Candidates come from a set of 11 crystals of space group P-4, and PBEsol calculations in VASP give the band gap of each in turn until one reaches 0.5 eV, within 0.1 eV.

The following table gives the mean atomic mass of the candidates, known before the search.

```
candidate       mean atomic mass (u)
AlGaAg2Se2S2                      67
GaCuSeS                           61
Mg5Cd3S8                          45
SrCa3Ti2Pb2O12                    45
Ge3SnSe8                          81
Ti3SnO8                           33
ZnHgSiSe2S2                       74
Ti3SnTe8                         107
Ti3SnS8                           43
Ti3SnSe8                          75
Al2Ga2SbAsP2                      57
```

The choice follows a trend in earlier results for crystals of space group P-4: where the mean atomic mass is higher, the band gap is mostly smaller.

The first candidate is Ti3SnS8, with a band gap of 1.3 eV. To bring the result down toward the target, we choose a higher mean atomic mass: GaCuSeS with 61 u, giving 0.5 eV. This crystal matches the target of 0.5 eV, so no further candidate is needed.